This memo describes a search for the share of Y replaced by Al at which Y3Sc4N7 (C2/m) has a formation energy of −1.779 eV/atom, with a tolerance of 0.008 eV/atom. The calculations use PBE in SIESTA 5.4.2. Calculations are available only at the following settings: 0, 33.3, 66.7 and 100 %.

An initial run is made at 33.3 % and gives −1.900 eV/atom. With the value too low and only one run available, the correct direction is unknown. A run at 0 % gives −2.048 eV/atom.

Using a linear estimate from the last two runs, the target lies at about 61 %. The nearest available setting, 66.7 %, gives −1.800 eV/atom. The previous step moved toward the target without reaching it. A run further on, at 100 %, yields −1.779 eV/atom. The result is close enough to the target, and the search stops after four runs.